At which pressure does the density of AlSb (zinc blende) reach 4.74 g/cm³, within 0.04 g/cm³? Calculations with PBE in the unnamed plane-wave code are used to find out. Runs can be performed at -2, -1, 0, 0.3, 0.7, 1.5, 3, 5 and 10 GPa and at no other settings.

At 0 GPa, the starting point, the result is 4.09 g/cm³. So far the result is too low. It is known that pressure raises the density. The search therefore moves to 3 GPa, which gives 4.32 g/cm³. The last two runs, joined by a straight line, meet the target near 8.48 GPa. Of the available settings, 10 GPa is closest. It gives 4.74 g/cm³. This meets the tolerance. The search is complete.